# A prescribed density of states near the Fermi level for YRh (CsCl type) and the thickness of a film with (110) faces required to reach it

For YRh (CsCl type), the thickness of a film with (110) faces is sought at which the density of states near the Fermi level amounts to 0.653 states/eV per atom, with a tolerance of 0.002 states/eV per atom. Calculations with PBE in SIESTA serve to find it. Relaxation of the crystal structures had been carried out with PBEsol before the present calculations were made. The settings open to calculation are restricted to 4.8, 7.2, 9.6 and 12 Å.

A first calculation is made at 7.2 Å, giving 0.646 states/eV per atom. Because the value is too low and the direction of the required change is not yet known, a second calculation is performed at 4.8 Å. The result is 0.568 states/eV per atom. The direction of the last step must be reversed, and the run at 9.6 Å, on the other side, gives 0.652 states/eV per atom. Since this falls within the tolerance, the search is complete, three runs having been made.